The question is at which pressure the band gap of SrCaPI (Pmm2) reaches 1.843 eV, to within 0.005 eV. Calculations with VASP at the G0W0@PBEsol level are used to answer it. The crystal structures had previously been relaxed with PBEsol. Calculations are, however, available only at 0, 1.5, 3 and 4.5 GPa, so the answer must be drawn from these settings alone.

Starting at 0 GPa, one obtains 1.733 eV. At the extreme setting tried first, the value came out too low. This leaves only the settings on one side of it, and of these 3 GPa is the next to be tried, yielding 1.844 eV. As this is within the tolerance of the target, the search is complete, having required two runs in all. The runs, interpolated, suggest that 1.843 eV itself corresponds to approximately 2.97 GPa.